Finding a suitable Sommerfeld coefficient among crystals of two elements

The question addressed here is which of 9 crystals of two elements reaches a Sommerfeld coefficient of 3.47 mJ/(K²·mol of atoms), allowing a deviation of 0.60 mJ/(K²·mol of atoms). Candidates were calculated singly with PBEsol+DMFT in w2dynamics. The geometries were taken from an earlier relaxation performed with PBEsol. The DMFT results are for the paramagnetic state at 600 K. Earlier calculations provide the quasiparticle mass enhancement for every candidate, as given in the following table.

| candidate | mass enhancement |
|---|---|
| CoPt (P4/mmm) | 2.724 |
| Co2Ni (I4/mmm) | 2.237 |
| CoW (R-3m) | 1.515 |
| Co7Ni (Fm-3m) | 2.171 |
| NiCl3 (R-3c) | 2.341 |
| FeIr7 (Fm-3m) | 1.428 |
| Ga12Mo (Im-3) | 1.025 |
| VAl3 (I4/mmm) | 1.254 |
| Nb2S5 (C2/m) | 1.032 |

Earlier results for crystals of two elements show that those with a larger quasiparticle mass enhancement mostly have a larger Sommerfeld coefficient. This tendency guides the choice of the next candidate.

1. For CoPt, the first candidate, the calculated Sommerfeld coefficient is 18.00 mJ/(K²·mol of atoms).
2. The value lies above the target. FeIr7, whose quasiparticle mass enhancement is smaller at 1.428, is therefore calculated next and gives 3.31 mJ/(K²·mol of atoms).

Since the value is within the tolerance, this crystal is identified as the one sought, and no further candidates need to be examined.